Finding the strain along [0001] under uniaxial stress that gives Si2Ge (P3m1) a chosen minimum direct gap

The question is this. At what strain along [0001] under uniaxial stress does the minimum direct gap of Si2Ge (P3m1) reach 1.42 eV, within 0.01 eV? We answer it with LDA calculations in CP2K. The available settings are -1, 0, +1 and +2 %. No others can be run.

At 0 %, the starting point, the value is 1.34 eV. That is too low. A second point is needed to see the trend. At +2 % the value is 1.42 eV. The target is met, so the search finishes.